**A search among crystals that contain copper for a given volume per atom**

It is asked which of 13 crystals that contain copper has a volume per atom of 11.91 Å³, within 0.40 Å³. The volume per atom is calculated with PBE in VASP for one candidate at a time. The following table gives the mean atomic mass of the candidates, which is available before any calculation is made.

\begin{tabular}{lr}
\hline
candidate & mean atomic mass (u) \\
\hline
AlCuO2 (P3m1) & 30.63 \\
SrCu2PbSe4 (Ama2) & 92.22 \\
Mn2Cu2SbAs (P4mm) & 72.27 \\
AlCuPt (Ima2) & 95.20 \\
Co3Cu2Ru (P3m1) & 67.49 \\
MgCu4O5 (R3m) & 35.85 \\
InCuAuSn (P3m1) & 123.51 \\
AlCuAg (Imm2) & 66.13 \\
Cu6B2C3O3 (Pmm2) & 34.78 \\
CuRu2 (P4/mmm) & 88.56 \\
V6Be15Cu8 (Fm-3m) & 32.73 \\
CoCu2SnS4 (I-42m) & 54.12 \\
CuAgSn2 (P-6m2) & 102.21 \\
\hline
\end{tabular}

The selection makes use of the observation, from earlier results for crystals that contain copper, that a higher mean atomic mass is mostly accompanied by a larger volume per atom.

The first candidate is AlCuPt, for which a volume per atom of 14.12 Å³ is obtained. This result is too high, so a crystal with a lower mean atomic mass is taken next: CuRu2, with a mean atomic mass of 88.56 u. It gives 15.56 Å³. The result for CuRu2 moved away from the target, contrary to the rule of thumb, so the mean atomic mass evidently does not account for everything. The search is continued. Since the value exceeds the target, a candidate with a lower mean atomic mass is chosen, namely Co3Cu2Ru (67.49 u). The calculation yields 11.87 Å³. The result lies within the tolerance of the target, so this is the crystal that was looked for, and the search is concluded after three runs.